## Matching a desired formation energy within a set of crystals that contain palladium

The question here is which of 10 crystals that contain palladium has a formation energy of 0.243 eV/atom, within 0.040 eV/atom. The formation energy is calculated with MACE-MPA-0 in MACE, one candidate at a time.

We begin from the volume per atom of each candidate, known from earlier calculations and shown in the table below.

| candidate | structure | volume per atom (Å³) |
|---|---|---|
| MnCoPdPt | Pmmm | 14.1 |
| NiPd | WC type | 13.4 |
| NiPd5C2 | C2 | 13.0 |
| NiPd2RuGe2 | P-6m2 | 14.1 |
| PdRuSi4 | R-3m | 15.8 |
| CsRbHgPdI6 | P4_2/mmc | 45.6 |
| LaAl3Pd2 | P6/mmm | 19.0 |
| Ni3PdGe4 | Pm | 14.4 |
| Co3Pd | Imm2 | 12.2 |
| Sc4PdPt3Sb4 | P-43m | 21.6 |

For crystals that contain palladium, a larger volume per atom mostly goes with a lower formation energy, as earlier results show. We use this to choose among the candidates.

For LaAl3Pd2, the first candidate, the result is -0.843 eV/atom.

Being below the target, this points to a smaller volume per atom, so we try NiPd5C2 at 13.0 Å³. It yields 0.234 eV/atom.

It matches the target of 0.243 eV/atom, and the search stops with this crystal.